Which of 16 crystals that contain magnesium has a minimum direct gap of 5.9 eV, within 0.2 eV? To answer this, the minimum direct gap is calculated for one candidate at a time with HSE06@PBE in GPAW. Structural relaxation preceded the calculations and was carried out with r2SCAN.

The table below gives the mean atomic mass of each candidate, which is available in advance.

| candidate | structure | mean atomic mass (u) |
|---|---|---|
| Mg3As2 | Pn-3m | 45 |
| MgS | wurtzite | 28 |
| MgCdHgTe3 | Imm2 | 120 |
| MgSnB2O6 | R-3 | 26 |
| Mg3Zn5Se8 | Pm | 64 |
| Mg3Te2Se | Imm2 | 68 |
| MgF2 | Pa-3 | 21 |
| Mg3CdSeS3 | Amm2 | 45 |
| MgSiN2 | Pna2_1 | 20 |
| Mg4ZrSnO8 | P2/m | 31 |
| Mg3Zn2CdTe6 | Pm | 90 |
| Mg2Sb2O7 | C2/m | 37 |
| Ca8MgCdSe10 | P3m1 | 62 |
| MgCdHgSe3 | P3m1 | 96 |
| CaMg2ZnCd2O6 | Cm | 40 |
| Y2Mg3Bi4 | P-43m | 121 |

Among crystals that contain magnesium, a higher mean atomic mass has mostly gone with a smaller minimum direct gap in earlier results. The choice of candidate follows this. Calculation begins with Mg3Zn2CdTe6, which gives 2.1 eV. Since the result falls short of the target, the next candidate is Mg4ZrSnO8, with a lower mean atomic mass of 31 u. Its result is 5.3 eV. From a straight line through the two latest points, a mean atomic mass of about 20 u is expected to meet the target. Next comes MgSiN2, whose mean atomic mass of 20 u is the closest available, with a result of 6.0 eV. This crystal is therefore the one sought, and the search ends.